### The biaxial strain in the (11-20) plane at which TaNbC (P3m1) attains a chosen strain normal to the plane

For TaNbC (P3m1), we searched for the biaxial strain in the (11-20) plane that brings the strain normal to the plane to −1.5 %, allowing a deviation of 0.3 %, using SevenNet-l3i5 as implemented in SevenNet. Runs are available at -3, -1.5, +1.5 and +3 % and at no other settings.

Beginning at −1.5 %, we find 1.5 %.

The value so far is too high. Since a crystal that is stretched in a plane usually gets thinner across it, the next run moved to +3 %, which gave −2.4 %.

A straight line through the last two runs reaches the target at about +2.0 %. The nearest available setting is +1.5 %, which gives −1.3 %.

This is close enough to −1.5 % to satisfy the tolerance, and the search stops at this point.